The aim is to find, by calculation with HSE06 in the unnamed code, the strain along [110] under uniaxial stress for which the transverse strain of CdGeAs2 (I-42d) equals -0.49 % within 0.09 %. Calculations are available at -3, -1.5, +1.5 and +3 % and at no other settings.

We begin at -3 %, where the calculation yields 0.84 %.

So far the result is too high. It is known that a crystal that is stretched in one direction usually shrinks across it, and this points the search toward +1.5 %. The value there is -0.46 %.

The target of -0.49 % is thereby met within the tolerance, after two runs in all.